Among 9 crystals that contain silicon, we look for an elastic constant C33 of 425.95 GPa, within 10.00 GPa. Calculations with PET-OMAD-S in UPET handle one candidate at a time.

Previous work has computed the volume per atom for each candidate. The table collects these values.

| candidate | volume per atom (Å³) |
|---|---|
| Nb2SiC (R-3m) | 13.89 |
| Tl2PdSi2 (P-3m1) | 21.36 |
| HfSiS (P4/nmm) | 16.21 |
| GaAuSiSe4 (I-4) | 24.21 |
| Si3N4 (P31c) | 10.54 |
| LaZn3Si2 (P6/mmm) | 17.53 |
| Si2Ge4SnPb (P3m1) | 25.48 |
| TaVSiC (R3m) | 12.51 |
| ZrNiRuSi2 (I-4m2) | 14.30 |

The choice of candidates draws on a trend seen in crystals that contain silicon. There, a larger volume per atom mostly goes with a lower elastic constant C33.

Starting with LaZn3Si2, we get 148.23 GPa. That is too low, so the next candidate should have a smaller volume per atom. The choice is Si3N4, whose volume per atom is 10.54 Å³. It gives 422.38 GPa. That makes this crystal the answer. It took two runs to find it.